A target density among crystals of two elements

The question is which of 16 crystals of two elements has a density of 10.35 g/cm³, within 0.40 g/cm³. The density is calculated one candidate at a time with RPBE+D3 in VASP. The table below lists the mean atomic mass of each candidate, which is already known.

```
candidate     structure  mean atomic mass (u)
In2Au      antifluorite                142.20
CaCl2            rutile                 36.99
YbAl3        Cu3Au type                 63.50
TaS2          CdI2 type                 81.69
WO3              P4/nmm                 57.96
MnPt             P4/mmm                125.01
MgO2               Pa-3                 18.77
HfO2           P4_2/mnm                 70.16
InPd          CsCl type                110.62
PdBi2              C2/m                174.79
ZnS            wurtzite                 48.72
TaN           NiAs type                 97.48
BeTe        zinc blende                 68.31
CsI           rock salt                129.91
KI            rock salt                 83.00
GaAs        zinc blende                 72.32
```

Earlier results indicate a rule for crystals of two elements. Those with a higher mean atomic mass mostly show a higher density. The search relies on this rule.

First, ZnS is calculated. The result is 4.12 g/cm³.

Too low, so we move to a higher mean atomic mass. The candidate is InPd, at 110.62 u. The calculation yields 10.17 g/cm³.

The tolerance is met by this crystal. The search took two runs in total.